Here the question is which of 12 crystals of space group Pm reaches a maximum zone-centre phonon frequency without LO shift of 283.3 cm⁻¹, within 30.0 cm⁻¹. We answer it by calculating one candidate after another with PET-MAD-S 1.6 in UPET.

The table below collects the volume per atom of every candidate, taken from earlier calculations.

\begin{tabular}{lr}
\hline
candidate & volume per atom (Å³) \\
\hline
AlGa2AsN4 & 11.819 \\
GaIn3SbP3 & 26.431 \\
In4SbAs2P & 29.189 \\
Hf3Ge3N8 & 14.246 \\
ZrTa3Si4 & 15.574 \\
ZrNb3Si4 & 15.769 \\
Cu2SeC2SN2 & 18.109 \\
TiSi2Ge3N8 & 11.895 \\
ZrV3Si4 & 14.105 \\
InB3Sb4 & 21.625 \\
Nb4W3Mo & 16.938 \\
Mg2ZnCdSe4 & 26.007 \\
\hline
\end{tabular}

The choice follows a trend from earlier results for crystals of space group Pm: those with a larger volume per atom mostly have a lower maximum zone-centre phonon frequency without LO shift.

A calculation for GaIn3SbP3, the first candidate, yields 322.6 cm⁻¹. That is too high, so the next candidate has a larger volume per atom: In4SbAs2P, at 29.189 Å³. It gives 297.2 cm⁻¹. This matches the target of 283.3 cm⁻¹, and the search stops after two runs.